# Which pressure sets the lattice parameter a of Co2NiPtSi4 (Pm) to a given value

Target: lattice parameter a of Co2NiPtSi4 (Pm) equal to 5.1951 Å within 0.0020 Å, varying pressure. Method PBE, code CP2K. Only 0, 1.5, 3, 4.5 and 6 GPa can be run, and nothing in between.

First run, at 0 GPa: 5.2225 Å.

Current result: too high. Pressure usually shortens the lattice parameters, so the correction points one way, and 3 GPa is the next run. It gives 5.2038 Å.

From a linear estimate the target lies at about 4.4 GPa, so next is 4.5 GPa, the closest available. It gives 5.1954 Å.

This meets the target within the tolerance. Total: three runs.